We want to find the biaxial strain in the (0001) plane at which Al (P6_3/mmc) has a Fermi velocity of 12.690 ×10⁵ m/s, give or take 0.020 ×10⁵ m/s. To get there we run revPBE calculations in SIESTA 5.4.2. The settings we can run are 0, +1, +2 and +3 %, and those are the only ones available to us.

A first run at 0 % gives 13.033 ×10⁵ m/s. Starting at the edge of the available settings gave a value above what we want. Nothing lies past that edge, so the search can only continue inward, with +1 %. That run gives 12.947 ×10⁵ m/s. We keep going in the same direction, to +3 %, since the last step didn't reach the target. The result is 12.683 ×10⁵ m/s. That is within the tolerance, and the search stops after three runs.